# Selecting a crystal with a target effective electron mass from crystals of space group Amm2

Among 10 crystals of space group Amm2, the aim was to find one with an effective electron mass of 0.29 mₑ within 0.01 mₑ. The effective electron mass was calculated for one candidate at a time with PBEsol in VASP.

For each candidate, the band gap was already available from earlier calculations and is listed here.

| candidate | band gap (eV) |
|---|---|
| NaLiB2Cl8 | 5.43 |
| ZrHfGe2O8 | 1.05 |
| ZnSiO3 | 2.84 |
| ScInN2 | 0.73 |
| TaTlF8 | 1.59 |
| AlGa3As3P | 0.87 |
| Mg7ZnTe2Se6 | 1.64 |
| Na2AlGaF8 | 5.63 |
| Zr2TlSbO6 | 2.64 |
| Cs2Y2Hg2SeS5 | 1.79 |

For crystals of space group Amm2, previous results indicated that a larger band gap was mostly accompanied by a larger effective electron mass. This trend was used to choose the next candidate. For AlGa3As3P, the first crystal calculated, the result was 0.07 mₑ. The next candidate, ZnSiO3, was chosen for its larger band gap of 2.84 eV, because the previous value was too low. It gave 0.41 mₑ. According to a linear estimate, the target corresponded to a band gap of about 2.14 eV. The next candidate was Cs2Y2Hg2SeS5 (1.79 eV), which gave 0.28 mₑ. With this result, the crystal that was looked for had been found.